### Selecting a crystal from single layers that contain chlorine by its electron affinity

To find the crystal among 11 single layers that contain chlorine whose electron affinity is 4.25 eV, within 0.05 eV, the candidates were calculated one by one with GPAW at the PBE level. Before these calculations, the structures of the crystals had been relaxed with a different method, PBEsol.

For each of the candidates, the band gap had already been calculated previously, and the values are listed below.

| candidate | band gap (eV) |
|---|---|
| MgZnCl4 | 4.938 |
| MgCdCl4 | 4.390 |
| MnCdBr2Cl2 | 1.862 |
| CrCl3 | 1.897 |
| MgHgCl4 | 2.978 |
| KBiCl4 | 2.703 |
| LiBiCl4 | 2.892 |
| ZrHfP2Cl2 | 1.197 |
| InClO | 2.808 |
| CdBiS2Cl | 1.315 |
| NiCl2O8 | 1.669 |

Previous results for single layers that contain chlorine reveal a tendency for a larger band gap to accompany a smaller electron affinity, and the candidates were chosen with this in mind.

The search begins with KBiCl4, for which the calculation gives 4.67 eV. The result is too high, which points to a larger band gap. The next candidate is therefore LiBiCl4, with a band gap of 2.892 eV, and it gives 4.27 eV. Since this result lies within the tolerance, this crystal is the one being looked for, and the search was complete after two runs.